**Tuning the minimum direct gap of Cu2WSe2S2 (single layer) by biaxial strain in its plane**

This brief looks for the biaxial strain in its plane at which Cu2WSe2S2 (single layer) has a minimum direct gap of 1.718 eV, to within 0.004 eV. The calculations use PBE and are run with VASP. For reference, the available settings are -1.6, -0.8, 0, +0.8 and +1.6 %, and no others.

At 0 %, the first calculation yields 1.744 eV. That lies too high. To see how the value responds, a second run follows at +1.6 %, giving 1.777 eV. A linear estimate based on the two most recent runs points to about -1.26 %. Running at the nearest setting, -1.6 %, gives 1.690 eV. A linear estimate from the last two runs puts the target near -0.57 %. The closest setting that can be used is -0.8 %, and it gives 1.719 eV. That is close enough to the target of 1.718 eV, and the search stops here.